The aim is a density of 11.4 g/cm³ (within 0.3 g/cm³) among 12 crystals that contain vanadium. PBEsol calculations in VASP treat one candidate at a time. The table below lists the known mean atomic mass of every candidate.

```
candidate	structure	mean atomic mass (u)
NbV2WS8	Imm2	52.9
VGaS2	R-3m	46.2
SrVInO4	I4mm	45.3
KVCu3S4	P-43m	45.4
TaVCo4	F-43m	77.9
MgV3Cu3Pd	P4mm	59.3
Cs2BaV4O12	P4/mmm	42.0
V2W	cubic Laves	95.2
ScVNi3N5	Amm2	34.2
Li4V2WMoO8	P-1	33.6
VMn3Cu2O8	R-3m	33.6
RbKVF6	F-43m	32.2
```

Guided by earlier results for crystals that contain vanadium, in which a higher mean atomic mass mostly accompanies a higher density, the search picks candidates accordingly. The calculation for Li4V2WMoO8 comes first and returns 6.5 g/cm³. Next is MgV3Cu3Pd, whose mean atomic mass of 59.3 u is higher. Its result is 7.4 g/cm³. Since the value is too low, V2W is tried next, having a higher mean atomic mass of 95.2 u. It yields 11.4 g/cm³. With this, the crystal sought is found after three runs.